Using GPAW 26.7.0 with r2SCAN, we calculate the effective electron mass of 10 crystals that contain oxygen, one at a time, until one reaches 0.623 mₑ within 0.009 mₑ. The geometries used here come from earlier relaxations with rev-vdW-DF2. Earlier calculations provide the following minimum direct gaps for the candidates.

```
candidate        minimum direct gap (eV)
MgGe3O4 (Amm2)                      2.20
LiSbO2 (P4mm)                       1.98
LiAsO2 (P4mm)                       1.82
MgGeO2 (P4/nmm)                     1.20
Mg2CdSnO4 (Pm)                      1.09
LiPO2 (P4mm)                        1.72
LiBiO2 (P4mm)                       1.94
GeSnO2 (Cmc2_1)                     2.46
GePbO2 (P4/nmm)                     1.90
CdGeSn2O4 (Cm)                      0.79
```

In earlier results for crystals that contain oxygen, candidates with a larger minimum direct gap were mostly those with a smaller effective electron mass. This informs which one we try next.

LiPO2 comes first, and its effective electron mass is 0.556 mₑ. The result is below the target. Next is MgGeO2, with a smaller minimum direct gap of 1.20 eV, giving 0.451 mₑ. Against expectation, MgGeO2 moved the result away from the target. The minimum direct gap is clearly only part of the picture, and we continue. Since the value falls short, we try CdGeSn2O4, whose minimum direct gap is smaller at 0.79 eV. It gives 0.863 mₑ. Fitting a straight line to the last two results gives a minimum direct gap near 1.03 eV. Running Mg2CdSnO4, at 1.09 eV, yields 0.622 mₑ. That matches the target of 0.623 mₑ, so this is the crystal sought.